Finding the biaxial strain in the (100) plane that gives CsP2H5O8 (P-1) a chosen density

At which biaxial strain in the (100) plane does the density of CsP2H5O8 (P-1) reach 2.794 g/cm³, within 0.007 g/cm³? This section answers the question with PET-OMat-S+D3(BJ) calculations in UPET 0.3.1. You may choose only among -1.5, 0, +1.5 and +3 %, since no other settings can be run.

We start at −1.5 %. This gives 2.845 g/cm³. At this point the value is too high. It is known that stretching a crystal usually lowers its density, so the search moves to +1.5 %. The result there is 2.746 g/cm³.

The last two runs define a straight line, which crosses the target at about 0.0 %. At 0 %, the nearest available setting, the result is 2.794 g/cm³. This meets the tolerance, and the search finishes.

The runs discussed above are gathered in the following table, listed in the order they were carried out.

\begin{tabular}{lr}
\hline
strain (\%) & density (g/cm³) \\
\hline
-1.5 & 2.845 \\
1.5 & 2.746 \\
0 & 2.794 \\
\hline
\end{tabular}